The mean nearest-neighbour distance of LaI (NiAs type) as a function of strain along [0001] under uniaxial stress: locating the target

This part of the work searches over strain along [0001] under uniaxial stress for LaI (NiAs type) until its mean nearest-neighbour distance matches 3.283 Å to within 0.003 Å, using PBEsol calculations in the unnamed code. The available settings are -2.4, -1.2, 0, +1.2 and +2.4 %, and nothing in between can be run.

Starting from -1.2 %, we get 3.254 Å. Our current value is too low, and stretching a crystal usually moves its atoms apart. That tells us which side to search, so the next setting was 0 %, giving 3.268 Å. Following a straight line through the last two runs, the target should be near +1.3 %. At +1.2 %, the nearest setting available, we get 3.282 Å. This meets the target of 3.283 Å within the tolerance, and the search is finished.

The runs above are summed up in the table that follows, in the order we ran them.

```
strain (%)  mean nearest-neighbour distance (Å)
-1.2                                      3.254
0                                         3.268
1.2                                       3.282
```